At which strain along [100] under uniaxial stress does the transverse strain of AuBr (P4_2/ncm) come to 0.8 %, within 0.1 %? Calculations with PBE+D3(BJ) in VASP 6.6.1 answer this. No values are stored for settings other than -2, -1, +1 and +2 %.

A first calculation at +1 % yields −0.4 %.

The value so far is too low. Since a crystal that is stretched in one direction usually shrinks across it, the next run uses −1 %, which gives 0.4 %.

A linear estimate from the previous two runs gives about −2.0 %. Next comes −2 %, the nearest available setting, with 0.8 %.

Since this lies within the tolerance of the target, no further runs are needed.